**Search for a target refractive index among crystals with the half-Heusler structure**

This section identifies which of 10 crystals with the half-Heusler structure has a refractive index of 4.15, within 0.10. The refractive index is calculated for one candidate at a time with LDA in Quantum ESPRESSO.

The minimum direct gap of every candidate is known from earlier calculations and is given in the following table.

```
candidate,minimum direct gap (eV)
CaClF,6.043
MgHF,4.095
BaHF,3.474
BaClF,5.886
SrHF,4.380
ZrPtGe,1.876
TiPtGe,1.824
HfPtGe,1.353
CaHF,4.826
PbClF,3.987
```

The choice of candidates rests on a trend seen in earlier results for crystals with the half-Heusler structure, where a larger minimum direct gap mostly comes with a lower refractive index.

1. The initial calculation, for TiPtGe, yields 4.37.
2. This is too high, so a crystal with a larger minimum direct gap is taken next: BaHF, whose minimum direct gap is 3.474 eV. It gives 1.74.
3. The last two results, taken on a straight line, point to a minimum direct gap of about 1.962 eV. The closest remaining crystal, ZrPtGe with 1.876 eV, gives 4.14.

This crystal is therefore the one sought, and the search ends.